The goal was to identify which of 11 crystals of space group P-62m has a density of 7.35 g/cm³ to within 0.20 g/cm³. For this purpose, the density was calculated with PBE in VASP 6.6.1, one candidate after another.

Each candidate's mean atomic mass was known beforehand and is given in the table below.

```
candidate  mean atomic mass (u)
Ge5Sn                      80.3
Sr3CuH2                    54.7
ZrO                        53.6
AlB2N3                     15.1
ZrNbTe3                   113.4
Ru2Mo                      99.4
Mg2O                       21.5
B3N2                       12.1
Si5F                       26.6
Pr2B                       97.5
Bi2Te5                    150.9
```

Since earlier results for crystals of space group P-62m show that a higher density is mostly found where the mean atomic mass is higher, the search was directed accordingly.

1. For the first candidate, Ge5Sn, we obtain a density of 5.20 g/cm³.
2. The value falls short of the target, and we therefore selected ZrNbTe3, whose mean atomic mass of 113.4 u is higher. Its calculation gives 5.39 g/cm³.
3. As the value lies below the target, the search continued with Bi2Te5, which has a higher mean atomic mass of 150.9 u and gives 7.49 g/cm³.

With agreement within the tolerance, this crystal is the one sought, found after three runs.